Among 11 crystals of three elements, we looked for a crystal with a band gap of 4.41 eV, within 0.20 eV. Each candidate was calculated separately with PBE+D3(BJ) in GPAW 26.7.0. All structures used here had first been relaxed with PBE.

The mean atomic mass of each candidate was already known and is listed below.

| candidate | structure | mean atomic mass (u) |
|---|---|---|
| Si2CN4 | Aea2 | 17.74 |
| AgSe3N | R3c | 71.76 |
| Ga2AsP | Pmn2_1 | 61.34 |
| BeGeAs2 | I-42d | 57.87 |
| CdSnTe3 | R3m | 122.78 |
| LiZnSb | P6_3mc | 64.69 |
| MgSiN2 | Pna2_1 | 20.10 |
| AlGaS3 | R-3 | 38.58 |
| Al3GaO6 | R-3 | 24.67 |
| Ag3Hg3Sn2 | Pmm2 | 145.35 |
| MgCdAg2 | Heusler | 88.11 |

Earlier results for crystals of three elements showed that those with a higher mean atomic mass mostly had a smaller band gap, and this guided the choice of candidates.

The calculation for the first candidate, MgSiN2, gave 4.02 eV.

The value fell short of the target, so the search turned to a crystal with a lower mean atomic mass, Si2CN4 at 17.74 u. The result was 4.37 eV.

This crystal met the requirement, and no further candidates were checked.